At what pressure does the band gap of ScAuCl4 (C2/m) reach 1.06 eV, within 0.02 eV? Calculations with PBE+D3(BJ) in VASP 6.6.1 answer this. The choice of setting is limited to 0, 1.5, 3 and 6 GPa.

We start at 1.5 GPa and get 0.89 eV.

This is too low. With a single run the direction is unknown, so we test 0 GPa and get 1.06 eV. This meets the target, 1.06 eV, within the tolerance. The search took two runs.